Strain along [100] under uniaxial stress as a control parameter for the volume per atom of Si3Ge5Sn2 (C2)

Calculations with PBEsol in GPAW 26.7.0 are used to find the strain along [100] under uniaxial stress at which the volume per atom of Si3Ge5Sn2 (C2) is 23.90 Å³, within 0.02 Å³. The set of settings at which runs are possible is limited to -3, -2, -1 and 0 %.

Starting at −3 %, the calculation returns 23.56 Å³. The current value is too low. It is known that stretching a crystal usually gives it more volume. The search therefore moves to −2 %, which yields 23.67 Å³.

A linear estimate from the last two runs gives about +0.1 %. Since 0 % is the nearest available setting, it is used next, yielding 23.91 Å³. Since this is within the tolerance, the search terminates here, having required three runs.